## Finding the share of Ca replaced by Zn at which CaF2 (fluorite) reaches a target density

Finding the share of Ca replaced by Zn at which the density of CaF2 (fluorite) is 3.5 g/cm³, within 0.1 g/cm³, took several SevenNet-0 calculations in SevenNet, which I describe below. Runs are possible only at 0, 25, 50, 75 and 100 %, so that is the set of settings to choose from.

The first run, at 50 %, gave 4.1 g/cm³. The value was too high. A single run says nothing about the direction, so the second run went to 0 %, where the result was 3.1 g/cm³. On a straight line through the previous two points the target falls at about 20 %. Taking the nearest setting, 25 %, gave 3.5 g/cm³. Since this lies within the tolerance, the search was complete after three runs.